Finding the pressure that gives HfAl2SnO6 (P4/mmm) a chosen lattice parameter c

We want the lattice parameter c of HfAl2SnO6 (P4/mmm) to come to 7.400 Å, give or take 0.004 Å, by changing the pressure. Each run is a calculation with AM05 in VASP 6.6.1. Only the following settings are available for runs: 0, 2, 4 and 6 GPa.

The run at 0 GPa comes first and gives 7.426 Å.
Because pressure usually shortens the lattice parameters, a result that is too high points toward 4 GPa. Running at 4 GPa, we obtain 7.374 Å.
The linear estimate from the last two runs is about 2.0 GPa. The nearest setting we can use is 2 GPa, and it yields 7.399 Å.
That is within the tolerance, and the search is complete.